The task is to find, among 10 films that contain bismuth, a crystal with an ionisation energy of 10.6 eV, to within 0.1 eV. Each candidate is calculated separately with r2SCAN in VASP.

We start from values found in earlier calculations. The following table gives the mean nearest-neighbour distance for each candidate.

| candidate | crystal structure | film | mean nearest-neighbour distance (Å) |
|---|---|---|---|
| YPtBi(110) | half-Heusler | 11.9 Å | 2.8245 |
| Bi2O3(010) | P2_1/c | 8.1 Å | 2.1102 |
| Ge2BiSbTe5(010) | Cm | 9.1 Å | 2.7844 |
| Al3GaBiAs3(11-20) | R3m | 4.1 Å | 2.4327 |
| KMgBi(100) | P4/nmm | 7.3 Å | 3.1259 |
| NaBiF6(001) | Fm-3m | 8.6 Å | 2.0357 |
| La2BiN(100) | P4/nmm | 4.8 Å | 2.4820 |
| InBiTe2(11-20) | R-3m | 4.5 Å | 2.9787 |
| BiSeI(010) | Pnma | 8.5 Å | 2.7735 |
| Ba2TaBiO6(010) | C2/m | 12.2 Å | 2.1284 |

A trend from earlier results guides the choice. Among films that contain bismuth, those whose mean nearest-neighbour distance is larger mostly have an ionisation energy that is lower. First in line is Bi2O3(010). The calculated ionisation energy is 5.3 eV. The value is below the target. We therefore choose NaBiF6(001), which has a smaller mean nearest-neighbour distance of 2.0357 Å, and obtain 10.6 eV. This crystal meets the target of 10.6 eV. The search took two runs.